Searching crystals that contain lead for a wanted formation energy

Question: which of 16 crystals that contain lead reaches a formation energy of -2.58 eV/atom, to within 0.10 eV/atom? Candidates are run one after another with PBE in Quantum ESPRESSO.

We already have the mean atomic mass for all candidates, as shown here:

```json
[
  {"candidate": "SrZr3Pb2O9", "structure": "P4/mmm", "mean atomic mass (u)": 61.31},
  {"candidate": "CaTi2PbSO5", "structure": "Amm2", "mean atomic mass (u)": 45.51},
  {"candidate": "Si3Ge4SnPbC", "structure": "Cm", "mean atomic mass (u)": 71.27},
  {"candidate": "Fe2Co4SiPb", "structure": "R-3m", "mean atomic mass (u)": 72.84},
  {"candidate": "TiMoPb2O6", "structure": "Fm-3m", "mean atomic mass (u)": 65.42},
  {"candidate": "Si4Ge4PbC", "structure": "R3m", "mean atomic mass (u)": 62.21},
  {"candidate": "LaSnPb2", "structure": "P4/mmm", "mean atomic mass (u)": 168.00},
  {"candidate": "ZrTiPb2O6", "structure": "I4mm", "mean atomic mass (u)": 64.95},
  {"candidate": "KPb2PCl2", "structure": "P-6m2", "mean atomic mass (u)": 92.56},
  {"candidate": "MgPbS2", "structure": "R3m", "mean atomic mass (u)": 73.91},
  {"candidate": "ZrAl2PbO6", "structure": "I-42m", "mean atomic mass (u)": 44.84},
  {"candidate": "Ga2PbO4", "structure": "Ama2", "mean atomic mass (u)": 58.66},
  {"candidate": "Cd3Pb3Te4Se2", "structure": "P3m1", "mean atomic mass (u)": 135.60},
  {"candidate": "LaMnPb2", "structure": "I4/mmm", "mean atomic mass (u)": 152.06},
  {"candidate": "Au2PbP2", "structure": "Cmcm", "mean atomic mass (u)": 132.62},
  {"candidate": "Si2Ge3Pb", "structure": "C222_1", "mean atomic mass (u)": 80.21}
]
```

In earlier results for crystals that contain lead, the ones with a higher mean atomic mass have mostly had a higher formation energy too. We use this to pick the next candidate.

The search begins with Ga2PbO4, at -1.65 eV/atom. Since that is too high, we pick ZrAl2PbO6, whose mean atomic mass is lower at 44.84 u. Its result is -2.52 eV/atom. That matches the target of -2.58 eV/atom, so the search ends here.